The task is to find, among 10 crystals of two elements, a crystal with a maximum atomic spin moment of 1.53 μB, to within 0.07 μB, calculating one candidate at a time with revPBE in the unnamed plane-wave code.

To start with, this is the mean nearest-neighbour distance of each candidate from earlier calculations:

```
candidate   structure  mean nearest-neighbour distance (Å)
CoRh             R-3m                                2.615
CoRu             R-3m                                2.601
Au7Mo           Im-3m                                2.886
FeAu7           Im-3m                                2.851
TiSi2        fluorite                                2.590
CrN         rock salt                                2.092
MoO2           rutile                                2.024
CoIr             R-3m                                2.618
CoPd             R-3m                                2.666
FeIr3      Cu3Au type                                2.716
```

So, going by earlier results for crystals of two elements, a larger mean nearest-neighbour distance mostly means a larger maximum atomic spin moment, and that is how the candidate is chosen. The first calculation is for CoPd, and the result is 1.98 μB. The result is too high, so a crystal with a smaller mean nearest-neighbour distance comes next: TiSi2, with a mean nearest-neighbour distance of 2.590 Å. It gives 0.29 μB. Drawing a straight line through the last two points, the target should sit near a mean nearest-neighbour distance of 2.646 Å. The closest remaining candidate is CoIr, at 2.618 Å, which gives 1.69 μB. The value lies above the target. A crystal with a smaller mean nearest-neighbour distance should help, so CoRu (2.601 Å) is next, giving 1.55 μB. So this is the crystal we were looking for.